The task is to find which of 13 crystals that contain sulfur has a band gap of 1.77 eV, within 0.20 eV. The band gap is calculated for one candidate at a time, with r2SCAN+rVV10 in VASP. Known values of the mean atomic mass for the candidates are these.

| candidate | structure | mean atomic mass (u) |
|---|---|---|
| MgS | zinc blende | 28 |
| ZnS | P6_3/mmc | 49 |
| PtS2 | CdI2 type | 86 |
| SnS2 | CdI2 type | 61 |
| Zr2Se3S | Pm | 75 |
| MoS2 | CdI2 type | 53 |
| Mg2BeS3 | P-3m1 | 26 |
| MgS | P6_3mc | 28 |
| ZnS | zinc blende | 49 |
| Mg2CdS3 | Immm | 43 |
| MoS2 | Ibam | 53 |
| WS2 | P6_3/mmc | 83 |
| PbS | rock salt | 120 |

Earlier results cover crystals that contain sulfur. In them, a smaller band gap usually accompanies a higher mean atomic mass. That trend guides which candidate comes next.

The search starts with Mg2CdS3. The result is 2.02 eV. The result is above the target. So a crystal with a higher mean atomic mass comes next: ZnS (P6_3/mmc), at 49 u. It yields 1.82 eV. The match is found. The search ends here, after two runs.